This search uses PET-OMat-S+D3(BJ) in UPET 0.3.1 to calculate the shear modulus of 11 crystals of four elements, one at a time, until one comes to 24.8 GPa within 0.8 GPa.

Earlier calculations already give the volume per atom of each candidate:

```
candidate,structure,volume per atom (Å³)
Bi6Te3Se2S4,Cm,28.8
MgZn2Te2Se,I-4m2,27.7
Bi4TeSe2S3,Cm,27.8
Mg2SiPbP4,I-4,23.1
Cs2V2I3Br3,P-6m2,35.5
MgCdPb2P4,I-4,26.4
Hf2TeSeS2,Pm,24.3
ZrSnSe2S2,P-3m1,23.4
AlIn3Sb3As,R3m,31.8
Mg2GeSnN4,Pc,12.9
ZnCdNCl,P3m1,20.0
```

The choice is guided by a trend seen earlier for crystals of four elements: those with a larger volume per atom tend to have a lower shear modulus.

The search opens with Bi6Te3Se2S4, and the result is 14.3 GPa. Too low, so the next pick has a smaller volume per atom. That is Hf2TeSeS2, at 24.3 Å³, and it comes out at 24.9 GPa. This is the crystal we were looking for, found after two runs.